How to set the strain along [0001] under uniaxial stress so that GaAgO2 (R-3m) reaches a chosen minimum direct gap

We want the strain along [0001] under uniaxial stress at which GaAgO2 (R-3m) has a minimum direct gap of 2.08 eV, give or take 0.02 eV. The runs below use LAK in VASP 6.6.1. Only the following settings are available for the runs: -0.8, 0, +0.8 and +1.6 %.

The first run, at 0 %, gives 2.31 eV. Too high, but a single run doesn't show the trend. A second run at +0.8 % gives 2.20 eV. Drawing a straight line through the last two points puts the target near +1.67 %. The closest setting I can use is +1.6 %, and it gives 2.09 eV. This is within tolerance. The answer is +1.6 %, giving 2.09 eV, found after three runs.